The aim is to find the share of Y replaced by Lu at which Y2O3 (R-3c) attains a density of 7.532 g/cm³, to within 0.200 g/cm³. Calculations with MACE-MPA-0+D3(BJ) in MACE provide the answer. Only the settings 0, 25, 50, 75 and 100 % enter the calculations, so the answer must come from among them.

A first run at 75 % returns 8.636 g/cm³.

This is too high, and a single run does not show which way to go, so a second run follows at 100 %. It gives 9.908 g/cm³.

From the last two runs, a linear estimate gives about 53 %. The nearest setting we can use is 50 %, which yields 7.424 g/cm³.

This is within the tolerance of the target value, so the search ends.